Search among crystals that contain cobalt for a target Debye temperature

Among 10 crystals that contain cobalt, one with a Debye temperature of 400.17 K within 8.00 K is sought. SevenNet-l3i5 calculations in SevenNet treat one candidate at a time.

The following values of volume per atom come from earlier calculations on the candidates.

```
candidate                  volume per atom (Å³)
FeCo2Pd (P2/m)                             12.6
AlGaCoPd (P4mm)                            13.4
MnCoCu3Pd3 (Pmm2)                          13.7
Al2CoNi (Cm)                               12.2
TaCo2Ir (P4/mmm)                           13.3
CoNi3 (Cu3Au type)                         10.8
Co2Ni2Pd (R-3m)                            11.8
CoIrSiGe (P2_1)                            13.4
AlCoO3 (cubic perovskite)                   9.5
Al4CoNi2Cu (Pmmm)                          12.2
```

Within crystals that contain cobalt, earlier data link a larger volume per atom with a lower Debye temperature in most cases. This guides the choice, and the rule is not applied beyond crystals that contain cobalt.

Starting with AlCoO3, the calculated Debye temperature is 508.53 K. The next candidate, Co2Ni2Pd, has a larger volume per atom of 11.8 Å³ and gives 424.39 K. Drawing a straight line through the last two results gives a volume per atom near 12.5 Å³. FeCo2Pd, with 12.6 Å³, is the closest left and gives 401.03 K. The search stops here, since this crystal meets the target. Total: three runs.